We seek the strain along [0001] under uniaxial stress that brings the band gap of Si3Ge3N8 (R3) to 2.798 eV. The tolerance is 0.008 eV. Calculations use PBE in GPAW 26.7.0. Calculations are available only at -0.75, 0, +0.75 and +1.5 %.

Run one uses 0 % and gives 2.869 eV. This exceeds the target. A single run gives no direction. At +1.5 %, the result is 2.710 eV. Drawing a straight line through the last two results points to about +0.67 %. At the nearest setting, +0.75 %, the result is 2.799 eV. The target is reached at +0.75 %, with 2.799 eV. In total, we made three runs.